Our task is to find the strain along [111] under uniaxial stress at which Lu3ScSb4 (Pm-3m) has a uniaxial stress of 1.77 GPa, within 0.10 GPa. Calculations with rMS-RPBEl, run in VASP 6.6.1, will answer it. Only the settings -3, -1.5, +1.5 and +3 % are open to calculation, and no values in between can be tried.

The first run, at -3 %, gives -1.32 GPa. So far the value is too low. Physics gives a clear hint here: more stretching needs more tensile stress. Following that hint, we move to +1.5 % and obtain 1.41 GPa. Right direction, not far enough. At +3 %, one step further, the result is 1.71 GPa. That is close enough to the target of 1.77 GPa, so we stop.